Search over the share of Se replaced by S for a target mean nearest-neighbour distance of As2Se3 (single layer)

The aim is a mean nearest-neighbour distance of 2.2706 Å for As2Se3 (single layer), within 0.0040 Å. The share of Se replaced by S required is searched for with PET-OMAD-S+D3(BJ) in UPET 0.3.1. Calculations are available for 0, 33.3, 50, 83.3 and 100 % only.

Starting at 0 %, a value of 2.4031 Å is obtained.

The first run was made at the extreme setting and gave a value that is too high, so only settings on one side remain. The next run, at 33.3 %, gives 2.3333 Å.

The target is estimated at about 63 % by a straight line through the last two points. A run at 50 %, the nearest available setting, gives 2.3198 Å.

The direction was correct, though the target was not yet reached. At 83.3 %, further along, 2.2801 Å is obtained.

The last step went the right way but not far enough, so 100 %, further on, is tried next. It gives 2.2689 Å.

The target of 2.2706 Å is met within the tolerance, and the search is stopped.

An interpolation between the runs gives about 97.5 % as the setting for exactly 2.2706 Å.